The task is to find the pressure that brings the volume per atom of Sc3Si2N3O4 (I-4m2) to 9.226 Å³ within 0.020 Å³. To this end, calculations were performed with PBEsol in VASP. It should be noted that results can be obtained only at 0, 2.5, 5, 7.5 and 10 GPa.

The initial run was made at 0 GPa and produced 9.417 Å³. It is established that pressure lowers the volume per atom. Given that the value so far is too high, the next setting to examine is 5 GPa, and its result is 9.234 Å³. The result is within the tolerance, so no further runs are required.